### Search among crystals that contain magnesium for a set minimum direct gap

This entry records a search among 14 crystals that contain magnesium for one with a minimum direct gap of 1.2 eV, within 0.1 eV. Candidates are calculated one after another with HSE06@PBE, using GPAW. All structures used here had previously been relaxed with PBEsol.

Each candidate's mean atomic mass is available beforehand and is given in the table.

| candidate | structure | mean atomic mass (u) |
|---|---|---|
| MgZnTe2O8 | P2 | 39.4 |
| Mg2Cd2Te3Se | C2 | 91.9 |
| MgSiN2 | R3m | 20.1 |
| MgZnSi2O6 | C2/c | 24.2 |
| MgZnGa4O8 | F-43m | 35.5 |
| Mg3Zn5Se4S4 | Pm | 52.7 |
| Mg2ZnCdS4 | C2/m | 44.3 |
| Mg2TeS | R3m | 52.1 |
| MgZnCd2Se4 | Amm2 | 78.8 |
| MgHgTeSe | Pmm2 | 107.9 |
| Mg2SeS | P4/mmm | 39.9 |
| MgZn3Te4 | I-42m | 91.4 |
| MgS2 | Pa-3 | 29.5 |
| MgHg2S3 | I-4m2 | 86.9 |

Among crystals that contain magnesium, a higher mean atomic mass has mostly gone with a smaller minimum direct gap in earlier results. The search uses this to pick the next candidate.

The first calculation, for MgZnGa4O8, gives a minimum direct gap of 4.7 eV. This is too high, so a crystal with a higher mean atomic mass is tried next: MgHgTeSe, whose mean atomic mass is 107.9 u. It gives 1.2 eV. The target is met by MgHgTeSe, at 1.2 eV, after two runs.